**Finding the biaxial strain in the (0001) plane that gives CsHgAs3O6 (R3) a chosen density**

Goal: a density of 5.00 g/cm³ for CsHgAs3O6 (R3), within 0.01 g/cm³, by choosing the biaxial strain in the (0001) plane. Method: r2SCAN, run in VASP 6.6.1. Runs are available only at -1, 0, +1 and +2 %.

At 0 %, the first run yields 4.92 g/cm³.

So far the value is too low. We know that stretching a crystal usually lowers its density. The search therefore moves to -1 %. The result is 5.00 g/cm³.

This falls within the tolerance. No further runs are needed.